For Al5GaSb6 (Cm), the share of Sb replaced by Te is to be found at which the lattice parameter c equals 8.87 Å to within 0.01 Å. The question is answered by calculations with PBEsol, using VASP 6.6.1. No settings other than 0, 5.56, 8.33 and 16.67 % were considered in the calculations.

The search is started at 0 %, where 8.72 Å is obtained.

A value that was too low was obtained in the first run, which used one of the two extreme settings. The remaining candidates all lay on one side, and 5.56 % was taken next. The result was 8.76 Å.

By a linear estimate from the last two runs, the target lies at about 20.9 %. The run is made at the nearest available setting, 16.67 %, and gives 8.87 Å.

This value lies within the tolerance, so the search was concluded after three runs.